## Si3SnO8 (Pmmm): share of Si replaced by Ge required for a given lattice parameter a

The share of Si replaced by Ge at which the lattice parameter a of Si3SnO8 (Pmmm) equals 2.9229 Å, to within 0.0080 Å, is found by calculations in VASP 6.6.1 with PBEsol. The calculations are restricted to the settings 0, 33.3, 66.7 and 100 %.

A first calculation at 100 % returns 2.9737 Å. The first run used a setting at one end of the range, and its value was too high. Only settings on one side remain, so the next run uses 33.3 %. It gives 2.8673 Å.

From the last two runs, a straight line puts the target near 68 %. Taking the closest setting, 66.7 %, gives 2.9215 Å. This meets the target 2.9229 Å within the tolerance. The search ends, having taken three runs.